### Adjusting the band gap of MgCN2 (R-3m) by share of Mg replaced by Cd

At which share of Mg replaced by Cd does MgCN2 (R-3m) attain a band gap of 4.36 eV, within a tolerance of 0.05 eV? Calculations with mBJ in VASP 6.6.1 are used to answer this. The geometries were taken from an earlier relaxation carried out with PBEsol. The set of admissible settings is restricted to 0, 33.3, 66.7 and 100 %.

An initial calculation at 66.7 % yields 4.06 eV. As the value is too low and its dependence on the setting is not yet known, the next run is made at 0 %, with the result 4.99 eV.

On a linear estimate from the last two runs, the target lies near 45 %. The closest setting available is 33.3 %, and the result there is 4.34 eV. This is sufficiently close to 4.36 eV, and the search concludes at this point.